The task is to locate the thickness of a film with (110) faces for which the density of states near the Fermi level of Al2CoRu (P4/mmm) equals 1.1 states/eV per atom, with a tolerance of 0.1 states/eV per atom. All runs use PW91 in SIESTA 5.4.2. For the relaxation of the structures, which was done first, PBEsol was used. Because the runs were restricted to 4.1, 6.2, 8.2 and 10.3 Å, intermediate settings are not considered here.

The search begins at 10.3 Å, where the result is 0.8 states/eV per atom. Because the opening run at the extreme end of the range already produced a value below the target, the search could move in one direction only. At 6.2 Å the result was 1.1 states/eV per atom. In total two runs were needed, as this result falls within the tolerance.